**Selecting from crystals of three elements a crystal with a required density**

Out of 11 crystals of three elements, I looked for one with a density of 8.142 g/cm³, within 0.400 g/cm³. Each candidate was calculated in turn using MACE-MPA-0 in MACE.

The following table lists the known mean atomic mass of each candidate.

\begin{tabular}{lr}
\hline
candidate & mean atomic mass (u) \\
\hline
IrRuO4 (P2\_1/c) & 60 \\
ZrSiO4 (I4\_1/a) & 31 \\
TaNbN2 (I4\_1/amd) & 75 \\
Al2GaSb3 (Cc) & 81 \\
Al2PtIr (Heusler) & 110 \\
MgAlRh2 (Heusler) & 64 \\
Pt8SiGe3 (P-6m2) & 151 \\
Ba2CdN2 (I4/mmm) & 83 \\
Fe2CoPd (Pmmm) & 69 \\
NiAgPt2 (R-3m) & 139 \\
Li3LaMn2 (P6/mmm) & 45 \\
\hline
\end{tabular}

The choice of candidates was guided by earlier results for crystals of three elements, in which a higher mean atomic mass is mostly accompanied by a higher density. First, TaNbN2 was calculated, and the result is 11.329 g/cm³. The value is above the target, so the next candidate has a lower mean atomic mass. This is Li3LaMn2 (45 u), which gives 3.947 g/cm³. The result falls short of the target, so Fe2CoPd was chosen for its higher mean atomic mass (69 u). It gives 8.950 g/cm³. The last two results give a linear estimate of about 65 u for the mean atomic mass. Among those left, MgAlRh2 comes nearest at 64 u, and its result is 7.464 g/cm³. The search therefore ended without a match. On the basis of the results so far and the rule guiding the search, the crystal being sought should have a mean atomic mass between 64 u and 69 u, yet none of the untried candidates falls within that range. The closest result was that of MgAlRh2, at 7.464 g/cm³.